Question: which of 9 crystals of space group P4/mmm that contain silver reaches a maximum zone-centre phonon frequency without LO shift of 104.06 cm⁻¹, within 9.00 cm⁻¹? Candidates are taken one by one and calculated with LDA in VASP 6.6.1. From previous calculations, the volumes per atom of the candidates are:

```
candidate,volume per atom (Å³)
TlAg,20.76
InAg6Sn,17.35
Ag3Pd2,15.33
InAg,19.06
NiAgIr2,13.57
ZnAg,14.63
InAgO,16.34
NiCu2Ag,12.00
Al5AgWMo,14.94
```

For crystals of space group P4/mmm that contain silver, earlier results suggest that volume per atom and maximum zone-centre phonon frequency without LO shift move in opposite directions: a larger volume per atom usually means a lower maximum zone-centre phonon frequency without LO shift. This is how the candidates are chosen.

For NiAgIr2, the first candidate, the result is 245.63 cm⁻¹. Above the target. Next is InAg, with a volume per atom of 19.06 Å³, which is larger. The calculation gives 133.12 cm⁻¹. The linear estimate from the last two results is a volume per atom of about 20.48 Å³. The closest remaining candidate is TlAg (20.76 Å³). It gives 106.87 cm⁻¹. Since this lies within the tolerance, the search ends with this crystal.